**Density of CoNi3B2 (Fmm2) as a function of strain along [001] under uniaxial stress**

Problem: find the strain along [001] under uniaxial stress for which the density of CoNi3B2 (Fmm2) equals 8.149 g/cm³ within a tolerance of 0.006 g/cm³. Calculations use PET-OMat-S in UPET. Consider only -2, -1, 0, +1 and +2 %, since runs at any other setting are not possible here.

At 0 %, the calculation yields 8.177 g/cm³. With the value too high, the next setting is chosen on the side indicated by the fact that stretching a crystal usually lowers its density. This is +2 %, and the result is 8.114 g/cm³. Drawing a straight line through the last two results puts the target near +0.9 %. The closest setting available is +1 %. It gives 8.146 g/cm³. This meets the target of 8.149 g/cm³ within the tolerance. The search ends after three runs.

The runs described above are listed below in the order in which they were made.

```
strain (%),density (g/cm³)
0,8.177
2,8.114
1,8.146
```